### Matching of a target net spin moment per atom within a set of films that contain cobalt

Which of 12 films that contain cobalt has a net spin moment per atom of 1.28 μB, to within 0.04 μB, is determined by calculating one candidate after another with PBE in GPAW. For each candidate, the density of states near the Fermi level has been obtained in earlier calculations. These values are collected in the table below.

```
candidate      crystal structure                     film  DOS within 0.2 eV of the Fermi level (states/eV per atom)
CoNiB(010)                  Ima2                    7.5 Å                                                        1.0
Co3Ge2(11-20)              P-6m2                    7.9 Å                                                        1.1
CoGe(110)              CsCl type                    4.1 Å                                                        0.9
FeCoB2(010)                 Amm2                    5.7 Å                                                        0.8
Fe3CoNi2(010)               C2/m                    3.6 Å                                                        1.4
LiCoAs(100)               P4/nmm                    3.8 Å                                                        0.8
CoCuAu(0001)                   –  13 Å, Au at the surface                                                        0.9
MnCoSi(100)                 Pnma                   11.4 Å                                                        0.6
Co2Ru(0001)            CdI2 type                   18.7 Å                                                        1.5
Co3Ag(100)                I4/mmm                    3.7 Å                                                        1.1
CoIr(11-20)                 R-3m                    8.0 Å                                                        1.5
CaCo2P2(100)              I4/mmm                    7.7 Å                                                        0.5
```

Candidates were chosen with reference to earlier results for films that contain cobalt, which show that a higher density of states near the Fermi level mostly goes with a larger net spin moment per atom.

For LiCoAs(100), the first candidate, the net spin moment per atom is calculated to be 0.29 μB.

With the result below the target, Fe3CoNi2(010) is selected next for its higher density of states near the Fermi level of 1.4 states/eV per atom. This yields 1.99 μB.

As the value exceeds the target, a candidate with a lower density of states near the Fermi level is chosen, namely CoGe(110) (0.9 states/eV per atom), which yields 0.33 μB.

As the value falls short of the target, a candidate with a higher density of states near the Fermi level is chosen, namely Co3Ag(100) (1.1 states/eV per atom), which yields 1.30 μB.

This is within the tolerance of the target, 1.28 μB, and this crystal is therefore identified as the one sought. The search ended after four runs.